This entry searches 8 crystals of space group I-4 that contain nitrogen for a band gap of 2.81 eV within 0.07 eV. Each candidate is calculated in turn with LDA in Quantum ESPRESSO. The candidates and their mean atomic masses, known in advance:

```
candidate  mean atomic mass (u)
Si5GeN8                   23.22
SiGe5N8                   35.95
Ga4Sb2PN                  70.92
Hf5SiN8                   73.76
TiSi5N8                   21.45
HfSi5N8                   30.78
ZrSi5N8                   24.55
Ca2TiGeN4                 32.09
```

The candidates are crystals of space group I-4 that contain nitrogen. Earlier results for crystals of space group I-4 that contain nitrogen indicate that a higher mean atomic mass mostly comes with a smaller band gap, and this guides which candidate is tried.

Starting with Ga4Sb2PN, the calculated band gap is 0.32 eV. Below target, so a lower mean atomic mass is needed. Si5GeN8, at 23.22 u, gives 3.70 eV. A straight line through the last two results puts the target at a mean atomic mass of about 35.78 u. SiGe5N8 comes nearest among those left (35.95 u) and gives 2.51 eV. Linear estimate: a mean atomic mass of about 32.74 u. The nearest remaining candidate, Ca2TiGeN4 (32.09 u), gives 2.82 eV. With this result the crystal meets the target of 2.81 eV, after four runs in all.